A target density among crystals of space group I-4 that contain antimony

The search covers 12 crystals of space group I-4 that contain antimony. The target is a density of 4.526 g/cm³ with a tolerance of 0.200 g/cm³, and each candidate is calculated singly with PBEsol in VASP.

The table below lists the candidates together with their mean atomic mass, which is already known.

```
candidate   mean atomic mass (u)
In4SbAs2P                     95
TlGe2SbN4                     66
AlSbO4                        35
Al5SbP4                       38
InB4Sb4P                      68
Na2SbPN4                      32
Al4SbAs2P                     51
Ga5SbP4                       59
MgZnSi2Sb4                    79
SiSnPb2Sb4                   131
CsSb4F13                      48
SrCaGaSbO6                    42
```

Among crystals of space group I-4 that contain antimony, the mean atomic mass and the density mostly rise together, according to earlier results. The search uses this relation.

1. The first candidate is Al4SbAs2P. Its density comes out as 3.594 g/cm³.
2. The value falls short of the target, so the search moves to a higher mean atomic mass. The next candidate, TlGe2SbN4, has 66 u. It yields 7.533 g/cm³.
3. The last two results define a straight line that meets the target at a mean atomic mass near 55 u. The candidate Ga5SbP4, with 59 u, comes closest. The calculation gives 4.588 g/cm³.

This crystal is therefore the one sought, and the search ends.